It was to be found which of 12 crystals of space group C2/m reaches a density of 3.3 g/cm³, within 0.1 g/cm³. For this, the candidates were calculated one at a time with rVV10, using VASP 6.6.1.

Known values of the mean atomic mass for all candidates are listed below.

\begin{tabular}{lr}
\hline
candidate & mean atomic mass (u) \\
\hline
NiSbS3 & 55.33 \\
MnPS4 & 35.69 \\
MnH2O2 & 17.79 \\
Li5TaO5 & 26.88 \\
O & 16.00 \\
CoCl2 & 43.28 \\
PbSe & 143.09 \\
Nb2O5 & 37.97 \\
CrPS4 & 35.20 \\
VCl2 & 40.61 \\
BSbN2 & 40.15 \\
NiH2O2 & 18.54 \\
\hline
\end{tabular}

Earlier results for crystals of space group C2/m show that those with a higher mean atomic mass mostly have a higher density, and this was used to guide the choice of candidates. The search was started with Li5TaO5, which gave 4.5 g/cm³. The result exceeded the target, and O, whose mean atomic mass was 16.00 u, was chosen for its lower mean atomic mass. It gave 1.6 g/cm³. A linear estimate from the last two results places the target at a mean atomic mass of about 22.38 u. The nearest remaining candidate is NiH2O2, at 18.54 u, which gave 3.9 g/cm³. To bring the result down, MnH2O2 was taken next, as its mean atomic mass of 17.79 u is lower. It gave 3.3 g/cm³. A value of 3.3 g/cm³ was obtained for MnH2O2, which meets the target of 3.3 g/cm³. Four runs were needed in all.